## Choosing the strain along [1-100] under uniaxial stress for a desired density in CoPtO2 (R-3m)

The aim of this search is to find the strain along [1-100] under uniaxial stress at which the density of CoPtO2 (R-3m) reaches 11.83 g/cm³, within 0.01 g/cm³. The question is answered with HSE06 calculations in the unnamed code. It should be kept in mind that the runs are restricted to the settings -3, -2, -1 and 0 %.

Starting at 0 %, the calculation returns 11.69 g/cm³. Stretching a crystal usually lowers its density, as is known from physics. With the current value too low, this fixes the side on which the next setting lies, and -2 % was therefore run. Its result was 11.77 g/cm³. By a linear estimate from the two most recent runs, the target lies at about -3.5 %. The calculation at the nearest available setting, -3 %, gives 11.83 g/cm³. This is within the tolerance, and the search ends here after three runs.

The table below lists all of the runs described above, in the order in which they were carried out.

| strain (%) | density (g/cm³) |
|---|---|
| 0 | 11.69 |
| -2 | 11.77 |
| -3 | 11.83 |